We searched 8 crystals that contain cobalt for a degree of spin polarisation near the Fermi level of 70 % within 3 %, running LDA in PySCF 2.15.1 on one candidate at a time. Before these calculations, the crystal structures were relaxed with PBEsol. The known mean atomic mass of all candidates is given below.

| candidate | structure | mean atomic mass (u) |
|---|---|---|
| MnCoCuPt | Pmmm | 93 |
| MnCoNiPt | Pmmm | 92 |
| CoW | R-3m | 121 |
| MnCo2Si | Heusler | 50 |
| Zr3Co3SiGe2 | P-6 | 69 |
| AlCo | R-3m | 43 |
| MnCo2Ge | Heusler | 61 |
| FeCoPt2 | Pmmm | 126 |

We relied on a trend seen earlier for crystals that contain cobalt, where those with a higher mean atomic mass mostly had a lower degree of spin polarisation near the Fermi level. For the first candidate, MnCo2Si, the degree of spin polarisation near the Fermi level came out as 98 %. Too high: the next choice was Zr3Co3SiGe2, whose mean atomic mass was higher at 69 u. The result was 2 %. Following a straight line through the last two points to a mean atomic mass of about 56 u, we chose MnCo2Ge (61 u). The result was 93 %. The search closed after three runs without a result. Judged by the values obtained and the rule guiding the search, the mean atomic mass sought lay between 61 u and 69 u. None of the candidates not yet computed fell within those limits. The closest value was 93 %, for MnCo2Ge.